The question for this entry: at which pressure does the mean nearest-neighbour distance of ReWO6 (P4/mmm) reach 1.860 Å, within 0.001 Å? We answer it with PET-MAD-S 1.6 calculations in UPET. Only 0, 3, 6, 9 and 12 GPa are available as settings for a run.

At 12 GPa the result is 1.848 Å. Our last value was too low, and since pressure usually brings the atoms closer together, we know where to look next. The run at 9 GPa gives 1.854 Å. From the last two runs, a straight line predicts the target at roughly 6.0 GPa. The nearest setting on offer is 6 GPa. It yields 1.860 Å. This is within the tolerance, and the search is complete after three runs.

All runs from the steps above are gathered here in order of execution.

| pressure (GPa) | mean nearest-neighbour distance (Å) |
|---|---|
| 12 | 1.848 |
| 9 | 1.854 |
| 6 | 1.860 |